## Finding the share of B replaced by Zn at which B2PN (Cm) reaches a set distance to the site's neighbours

For B2PN (Cm), find the share of B replaced by Zn at which the distance to the site's neighbours comes to 2.03 Å within 0.02 Å. Each run is a calculation with MACE-MPA-0 in MACE. Results can be obtained for 0, 5.56, 8.33 and 16.67 %, and for no other settings.

The first run, at 0 %, gives 1.58 Å. Result of the first run: too low, at an extreme setting. That leaves the settings on one side only. Next: 5.56 %, which gives 2.03 Å. That result is close enough to the target of 2.03 Å, and the search stops after two runs.